This search goes through 11 crystals that contain tin, calculating the transverse speed of sound of each in turn with PET-MAD-S 1.6 in UPET 0.3.1, until one reaches 2.312 km/s within 0.100 km/s.

The table below lists the mean atomic mass of each candidate, which is already known.

| candidate | mean atomic mass (u) |
|---|---|
| SnPb6Te7 (R-3m) | 161.08 |
| Si6SnC7 (R3m) | 26.52 |
| KSnP (P6_3mc) | 62.93 |
| CaZnSnSe4 (Aem2) | 77.15 |
| SiSn3Se7S (P1) | 80.76 |
| Ge3Sn5C2 (Cm) | 83.55 |
| Si3GeSn2N8 (R3m) | 36.17 |
| MgIn2SnAs4 (P1) | 84.04 |
| SnH2 (fluorite) | 40.24 |
| Si6Ge2Sn3C (P3) | 56.83 |
| ZrTi2SnS8 (C2/m) | 46.85 |

Among crystals that contain tin, earlier results show that a higher mean atomic mass mostly goes with a lower transverse speed of sound, and the choice follows this.

A first calculation, for Si6Ge2Sn3C, returns 3.352 km/s. Above target, so the search moves to a higher mean atomic mass: SiSn3Se7S at 80.76 u gives 1.543 km/s. Drawing a straight line through the last two points suggests a mean atomic mass of roughly 70.59 u, so CaZnSnSe4 (77.15 u) is next. It gives 1.869 km/s. That is too low, so a crystal with a lower mean atomic mass is next: KSnP, whose mean atomic mass is 62.93 u. It gives 2.369 km/s. This crystal is the one sought, matching 2.312 km/s. The search ends after four runs.